The aim is to find which of 11 crystals of space group I422 has a maximum zone-centre phonon frequency without LO shift of 136.15 cm⁻¹, within 7.00 cm⁻¹. The maximum zone-centre phonon frequency without LO shift is calculated for one candidate at a time with SevenNet-0 in SevenNet 0.13.0.

For all candidates the mean atomic mass is known in advance. The values are:

```
candidate   mean atomic mass (u)
SrCaPd8Sn4                 103.8
MnAl4Cu                     37.7
YAl3Te4                     85.0
MnRuSn4                    105.1
HgPtPb4                    204.1
In4NiAg                    104.3
CoHgPb4                    181.4
YGa3Te4                    101.1
SrCaCo8Sn4                  76.7
Al4CuIr                     60.6
NiHgPb4                    181.3
```

For crystals of space group I422, earlier results indicate that the maximum zone-centre phonon frequency without LO shift is mostly lower when the mean atomic mass is higher. This rule guided the next choice.

The search begins with MnAl4Cu, which gives 313.86 cm⁻¹. Since the value is too high, the next candidate should have a higher mean atomic mass. NiHgPb4 (181.3 u) is chosen and gives 167.79 cm⁻¹. The value is above the target, and HgPtPb4, with a higher mean atomic mass of 204.1 u, is tried next. It gives 122.89 cm⁻¹. A straight line through the last two results puts the target at a mean atomic mass of about 197.4 u. Of the candidates left, CoHgPb4 comes nearest, with 181.4 u, and it gives 154.20 cm⁻¹. Based on the results and the rule used to guide the search, the crystal sought should have a mean atomic mass between 181.4 u and 204.1 u. None of the remaining candidates falls within these limits, so the search was stopped. The nearest value came from HgPtPb4 (122.89 cm⁻¹).